For SiC (zinc blende), we searched for the thickness of a hydrogen-capped film with (110) faces at which the band gap equals 1.532 eV to within 0.040 eV, using PBEsol+D3 as implemented in GPAW. The setting can take only the values 6.2, 9.2, 12.3 and 15.4 Å, and no other values were available for the calculations.

We started at 12.3 Å, which gives 1.680 eV.

This lies above the target. To learn in which direction the value changes, a second run was made at 6.2 Å, giving 2.322 eV.

The last step went in the wrong direction, so the next run is on the other side, at 15.4 Å. It gives 1.550 eV.

This is within the tolerance of the target, and the search ends here.